# The share of Zn replaced by Cd that gives HgZnTe2 (Cm) a chosen mean nearest-neighbour distance

This entry finds the share of Zn replaced by Cd at which the mean nearest-neighbour distance of HgZnTe2 (Cm) reaches 2.8025 Å, within 0.0070 Å. Calculations with MACE-MPA-0 in MACE 0.3.16 supply each value. Runs are possible at 0, 33.3, 66.7 and 100 % only.

A first run at 0 % returns 2.7316 Å. The first result, from a setting at the end of the range, lies below the target. The remaining settings all lie on one side, and the search picks 66.7 % from them. This run returns 2.7982 Å. This result is close enough to 2.8025 Å, and the search ends after two runs.